Adjustment of biaxial strain in the (0001) plane to reach a set maximum zone-centre phonon frequency without LO shift for C (R-3m)

The question was at which biaxial strain in the (0001) plane the maximum zone-centre phonon frequency without LO shift of C (R-3m) would be 1615 cm⁻¹, with a tolerance of 9 cm⁻¹. It was answered by runs with rev-vdW-DF2 in VASP. Calculations could be carried out only at -3, -2, -1 and 0 %.

The run at 0 % came first and gave 1562 cm⁻¹.

The value from the first run was too low, and that run had already used a setting at the limit of the range. This left settings on one side only. The run with -1 % gave 1621 cm⁻¹. This lay within the tolerance, and no further settings were tried.